WMoO6 (single layer): which biaxial strain in its plane gives a film height of 6.33 Å, to within 0.01 Å? Calculations with PET-OMat-S in UPET 0.3.1 should answer this. We are restricted to -0.8, 0, +0.8 and +1.6 %. Any other setting cannot be run.

Run 1, at 0 %, gives 6.38 Å. That is above the target. With only one point the direction is unclear, so a second run at +1.6 %, giving 6.29 Å. The last two runs, joined by a straight line, meet the target at roughly +0.89 %. Using +0.8 %, the nearest available, gives 6.33 Å. This is close enough to 6.33 Å, so the search ends here, after three runs.